The search asks which of 11 crystals that contain magnesium has a mean nearest-neighbour distance of 2.8069 Å, within 0.0400 Å. The mean nearest-neighbour distance is calculated with r2SCAN+rVV10 in VASP 6.6.1, one candidate at a time. Each candidate's mean atomic mass was already known, and these values are collected below.

```json
[
  {"candidate": "LaMgNO (P4/mmm)", "mean atomic mass (u)": 48},
  {"candidate": "Mg3ZnSe4 (Cmmm)", "mean atomic mass (u)": 57},
  {"candidate": "Mg3Sc (P6_3/mmc)", "mean atomic mass (u)": 29},
  {"candidate": "Mg3CdSe4 (P-43m)", "mean atomic mass (u)": 63},
  {"candidate": "Mg2SO (P4/mmm)", "mean atomic mass (u)": 24},
  {"candidate": "NaMgAs (P4/nmm)", "mean atomic mass (u)": 41},
  {"candidate": "Mg3GeO4 (Cm)", "mean atomic mass (u)": 26},
  {"candidate": "BaMgGa3 (I-4m2)", "mean atomic mass (u)": 74},
  {"candidate": "BaMg2Bi2 (P-3m1)", "mean atomic mass (u)": 121},
  {"candidate": "MgH2O2 (P-3m1)", "mean atomic mass (u)": 12},
  {"candidate": "MgHfN2 (R-3m)", "mean atomic mass (u)": 58}
]
```

Among crystals that contain magnesium, earlier results indicate that a higher mean atomic mass mostly goes with a larger mean nearest-neighbour distance, so the search was steered by the mean atomic mass of each candidate.

Calculating BaMg2Bi2 first yields a mean nearest-neighbour distance of 3.0714 Å. To bring the value down, the search turns to BaMgGa3, which has a lower mean atomic mass of 74 u. Its result is 2.8306 Å. This crystal is therefore the one the search was looking for, found after two runs.